## Matching a target minimum direct gap within crystals of space group P6_3mc that contain nitrogen

Which of 15 crystals of space group P6_3mc that contain nitrogen has a minimum direct gap of 4.365 eV, within 0.200 eV? Minimum direct gap is calculated one candidate at a time with PBE in VASP 6.6.1.

The volume per atom of each candidate is known from earlier calculations.

| candidate | volume per atom (Å³) |
|---|---|
| AlGa2N3 | 11.387 |
| LiRuN | 12.749 |
| AlNO4 | 14.968 |
| H4NF | 10.294 |
| GaAl3N4 | 10.911 |
| Ga2InN3 | 13.171 |
| AlIn2N3 | 14.204 |
| In2BN3 | 12.703 |
| ScGa2N3 | 12.745 |
| Sc3GaN4 | 13.067 |
| NaFeN | 12.897 |
| Sc2BN3 | 12.011 |
| NaGeN | 14.633 |
| Al2GaN3 | 11.009 |
| Al2BN3 | 9.146 |

For crystals of space group P6_3mc that contain nitrogen, earlier results link a larger volume per atom mostly to a smaller minimum direct gap, which guides the next choice.

Beginning with NaFeN, the result is 0.651 eV.

The value lies below the target, and a candidate with a smaller volume per atom is taken: Al2BN3 (9.146 Å³), which gives 4.413 eV.

This crystal lies within tolerance of the target, and the search is complete.